Among 8 crystals of space group Cmc2_1, a crystal with a band gap of 0.9 eV, within 0.1 eV, was sought by calculating the band gap of one candidate after another with revPBE in GPAW. The atomic positions and cell shapes had been optimized beforehand with PBE.

The following table lists the candidates with their previously known mean atomic masses.

| candidate | mean atomic mass (u) |
|---|---|
| MgTi2O5 | 25 |
| Ge2N2O | 38 |
| Cs2Te3 | 130 |
| MnS | 43 |
| MgGeO2 | 32 |
| Cs2TeSe2 | 110 |
| ZnGeO2 | 43 |
| Cs2Se3 | 101 |

For crystals of space group Cmc2_1, earlier calculations indicate that the band gap is mostly smaller where the mean atomic mass is higher. The search made use of this.

1. For Ge2N2O, the first crystal calculated, the band gap is 2.7 eV.
2. This is too high, so a crystal with a higher mean atomic mass is taken next: Cs2TeSe2, with a mean atomic mass of 110 u. It gives 0.8 eV.

Its result meets the target of 0.9 eV within the tolerance, which identifies it as the crystal sought.